### Tuning the volume per atom of Al8Cu3Rh (C2) by biaxial strain in the (001) plane

Target: volume per atom of Al8Cu3Rh (C2) equal to 14.14 Å³, within 0.02 Å³. The biaxial strain in the (001) plane needed is found from LDA calculations in VASP. Only the settings -2.4, -1.2, 0, +1.2 and +2.4 % are available for calculation.

A first run at +2.4 % gives 14.57 Å³.

Because stretching a crystal usually gives it more volume, and the value obtained so far is too high, the search was moved to 0 %. This run gave 14.36 Å³.

The linear estimate is about −2.5 %. Nearest setting: −2.4 %. Result: 14.14 Å³.

The value is within the tolerance, and the search was stopped here, after three runs.